## Finding the share of Cd replaced by Zn that gives Cd4TeSe2S (Pmm2) a chosen mean nearest-neighbour distance

Using PET-MAD-S 1.6 in UPET, I searched for the share of Cd replaced by Zn at which Cd4TeSe2S (Pmm2) has a mean nearest-neighbour distance of 2.45 Å, with a tolerance of 0.01 Å. For this part of the report, the only settings that could be modelled were 0, 25, 50, 75 and 100 %.

I started at 50 %, which gives 2.50 Å. The result is too high, and a second point is needed to know which way to go. At 0 % the value is 2.63 Å. A linear estimate based on the last two runs gives about 69 %. The nearest available setting is 75 %, and there the result is 2.45 Å. This is close enough to 2.45 Å to meet the tolerance, and so the search ended.